### Determination of the biaxial strain in its plane that gives PtPI (single layer) a specified minimum direct gap

The task is to determine the biaxial strain in its plane at which the minimum direct gap of PtPI (single layer) reaches 1.61 eV, within 0.02 eV. This is addressed by calculations with r2SCAN in GPAW. Only the following settings can be evaluated: 0, +1, +2 and +4 %.

The first run, at 0 %, gives 1.70 eV. The first run used the setting at one end of the available range, and its result was too high. Only settings on one side therefore remain, and the next run uses +2 %. It gives 1.54 eV. A linear estimate from the last two runs places the target near +1.1 %. The run is therefore made at +1 %, the closest available setting, and gives 1.62 eV. This meets the target: at +1 %, the value is 1.62 eV. In total, three runs were required.